To identify which of 13 crystals that contain zinc reaches a Young's modulus of 174.0 GPa within 5.0 GPa, the Young's modulus is calculated candidate by candidate with rigid-ion Morse as implemented in LAMMPS. The following table lists the candidates together with their volume per atom, taken from earlier calculations.

```json
[
  {"candidate": "MgZnAl4O8", "structure": "F-43m", "volume per atom (Å³)": 9.356},
  {"candidate": "Ca4ZnO5", "structure": "I4/m", "volume per atom (Å³)": 12.784},
  {"candidate": "Zn2GeO4", "structure": "I-42d", "volume per atom (Å³)": 12.047},
  {"candidate": "MnZnSn2O6", "structure": "R3", "volume per atom (Å³)": 11.674},
  {"candidate": "Zn4SiGeO8", "structure": "P3m1", "volume per atom (Å³)": 10.717},
  {"candidate": "SrZnSi2O6", "structure": "C2/c", "volume per atom (Å³)": 11.713},
  {"candidate": "MgZn4O5", "structure": "I-4m2", "volume per atom (Å³)": 11.746},
  {"candidate": "CaZn3O4", "structure": "Pm", "volume per atom (Å³)": 13.094},
  {"candidate": "MnZn5O6", "structure": "Cm", "volume per atom (Å³)": 11.963},
  {"candidate": "Zn4SiGe3O12", "structure": "R3", "volume per atom (Å³)": 9.283},
  {"candidate": "Mg2Zn3O5", "structure": "Cm", "volume per atom (Å³)": 11.838},
  {"candidate": "Mg2Zn2SiSnO8", "structure": "C2/m", "volume per atom (Å³)": 10.707},
  {"candidate": "CaZn5O6", "structure": "P31m", "volume per atom (Å³)": 12.522}
]
```

Earlier results indicate that, within crystals that contain zinc, the Young's modulus mostly falls as the volume per atom rises: those with a larger volume per atom have a lower Young's modulus. The search was directed on this basis.

The first candidate is Mg2Zn3O5, for which a Young's modulus of 95.9 GPa is obtained. To raise the result, a crystal with a smaller volume per atom is selected: Zn4SiGeO8 (10.717 Å³). Its calculation yields 99.6 GPa. The result lies below the target. Accordingly, MgZnAl4O8, whose volume per atom of 9.356 Å³ is smaller, is calculated next and gives 222.6 GPa. The value is too high, and Mg2Zn2SiSnO8, having a larger volume per atom of 10.707 Å³, is therefore examined. It gives 174.7 GPa. This crystal is therefore the one that was sought, and the search was concluded after four runs.